Searching films with (110) faces that contain oxygen for a target ionisation energy

Which of 14 films with (110) faces that contain oxygen has an ionisation energy of 7.6 eV, within 0.1 eV? The ionisation energy is determined for one candidate at a time with the unnamed plane-wave code using PBEsol.

Previous calculations have established the mean nearest-neighbour distance for each candidate, and the table that follows gathers these results.

```
candidate       crystal structure    film  mean nearest-neighbour distance (Å)
Ti3Pb2O8(110)                C2/m   5.3 Å                                1.917
Bi2SeO6(110)                 Ccce  10.7 Å                                1.900
Ba2FeBiO6(110)              Fm-3m  11.7 Å                                2.052
YPO4(110)                I4_1/amd   9.7 Å                                1.670
MgTa2O6(110)               Pmn2_1   8.9 Å                                1.873
SiGeO4(110)                C222_1   5.0 Å                                1.660
LaSO(110)                    Cmce   8.0 Å                                2.193
TaCrO4(110)                I4_1md   4.6 Å                                1.865
In2Ge2O7(110)                C2/m  15.7 Å                                1.827
Mg2As2O7(110)                C2/m  10.2 Å                                1.751
Ba2YNbO6(110)               Fm-3m  11.9 Å                                2.145
NbBiO4(110)                Cmc2_1  11.3 Å                                1.976
ZrTiO4(110)                  C2/m   7.4 Å                                1.866
GaPO4(110)                 C222_1   9.9 Å                                1.594
```

Earlier results for films with (110) faces that contain oxygen show that those with a larger mean nearest-neighbour distance mostly have a lower ionisation energy, and this trend guided the choice of candidates.

1. In2Ge2O7(110) is taken as the first candidate and yields 7.4 eV.
2. Because the last value is too low, Mg2As2O7(110) is chosen next for its smaller mean nearest-neighbour distance of 1.751 Å, yielding 7.7 eV.

The crystal thus satisfies the requirement, and the search concluded after two runs.